## Finding the share of Se replaced by Te for a target lattice parameter b in GeSnSe4 (single layer)

This search concerns GeSnSe4 (single layer) and its lattice parameter b. The target is 6.53 Å, with a tolerance of 0.02 Å. The setting to vary is the share of Se replaced by Te, and the runs use r2SCAN in VASP. The only settings that can be computed are 0, 12.5, 62.5, 75 and 100 %.

The first run is at 100 %. It gives 6.95 Å. With the starting setting at the edge of what is available and its result above the target, the search can only proceed in one direction. It moves to 62.5 %, where the calculation returns 6.78 Å.

A straight line through the last two runs reaches the target at about 7 %. The nearest available setting is 12.5 %. It gives 6.52 Å. The result lies within the tolerance. The search took three runs in total.

The following table collects every run described so far. The rows follow the order of the calculations.

```
share replaced (%)  b (Å)
100                  6.95
62.5                 6.78
12.5                 6.52
```